### Selection of a crystal with a given band gap from crystals that contain gallium

Sought is a crystal among 12 crystals that contain gallium whose band gap is 1.100 eV (within 0.100 eV). Candidates are calculated one after the other with RPBE, using GPAW. For reference, formation energy is listed below for all candidates, taken from calculations made earlier.

```
candidate  structure  formation energy (eV/atom)
Ga2InSbP2       P3m1                       -0.25
LuAlGaN3        Imm2                       -0.66
AlGaIn2O6      P-6m2                       -1.78
GaP        rock salt                        0.00
GaP             Pa-3                       -0.23
GaAlN2          P3m1                       -0.71
Ga2BSbP2        P3m1                        0.12
GaAlN2        Pmn2_1                       -0.72
LuYGaN3         Imm2                       -0.88
ScAlGaBP4         Pm                       -0.41
ScAlGaBP4         P1                       -0.40
AlGa2BP4          Pm                       -0.30
```

For crystals that contain gallium, earlier results indicate that the band gap is mostly smaller when the formation energy is higher. This trend was applied when selecting candidates.

1. The first candidate is AlGaIn2O6, for which 1.501 eV is obtained.
2. Too high a value is found, so the search moves to a higher formation energy. For LuYGaN3, with -0.88 eV/atom, 1.121 eV is obtained.

This crystal matches the target of 1.100 eV within the tolerance and is taken as the result of the search.